### Finding the pressure at which NbWMo (P3m1) reaches a target lattice parameter a

To locate the pressure at which NbWMo (P3m1) attains a lattice parameter a of 4.4679 Å within 0.0020 Å, we performed PBEsol calculations in VASP at several settings. Within the present set of calculations, the setting can take only the values 0, 2, 4 and 6 GPa, and values in between are not accessible.

A first calculation at 2 GPa gives a value of 4.4791 Å.

As the current result is too high and pressure usually shortens the lattice parameters, the search continues on the side this indicates, with 4 GPa. That run gives 4.4674 Å.

The result therefore agrees with the target of 4.4679 Å within the tolerance, and no further runs are needed.

From interpolation between the runs, a value of exactly 4.4679 Å corresponds to a setting of about 3.91 GPa.